This section determines the biaxial strain in the (001) plane at which CoSe (P4/nmm) has a Fermi velocity of 2.21 ×10⁵ m/s, within 0.01 ×10⁵ m/s, using PBE+D3(BJ) in VASP. At present, runs can be set up at -2, -1, 0, +1 and +2 % only.

Starting at 0 %, the calculation yields 2.29 ×10⁵ m/s. One run leaves the direction open, and the value is too high. The second run, at −1 %, gives 2.44 ×10⁵ m/s. From a linear estimate through the last two runs, the target lies at about +0.5 %. The closest setting, +1 %, gives 2.21 ×10⁵ m/s. That is close enough to 2.21 ×10⁵ m/s, so the search stops after three runs.

Below, the runs appear in the sequence in which they were carried out.

```
strain (%)	mean Fermi velocity (×10⁵ m/s)
0	2.29
-1	2.44
1	2.21
```